Our question is this: which share of Cl replaced by Br brings the lattice parameter a of LiCl (rock salt) to 5.16 Å, to within 0.02 Å? To find out, we run calculations with PBE in Quantum ESPRESSO. For this question, the runs are limited to 0, 25, 50, 75 and 100 %. Other settings cannot be computed here.

The first run, at 100 %, gives 5.51 Å. Here is what we know so far: the first run used the end of the range, and its value is too high. The remaining settings all lie on one side of it. Trying 75 % next, we get 5.43 Å.

The last step went the right way but not far enough, so we go further, to 50 %. This gives 5.34 Å. The value moved towards the target but did not reach it, so we continue to 0 % and get 5.15 Å. We have hit the target of 5.16 Å closely enough, so no more runs are needed. In total the search took four runs.